# Choosing the biaxial strain in the (100) plane for a target volume per atom in SiGeN2O (P2_1)

For SiGeN2O (P2_1), we search for the biaxial strain in the (100) plane that gives a volume per atom of 12.900 Å³, with a tolerance of 0.040 Å³. The calculations use PBE in GPAW 26.7.0. The available settings are -2, -1, 0, +1 and +2 %. Nothing in between can be computed.

The first run, at -1 %, gives 13.104 Å³.
We know that stretching a crystal usually gives it more volume. With the current value too high, that points towards -2 %, and the run there gives 12.902 Å³.
That falls within the tolerance, so the search is finished.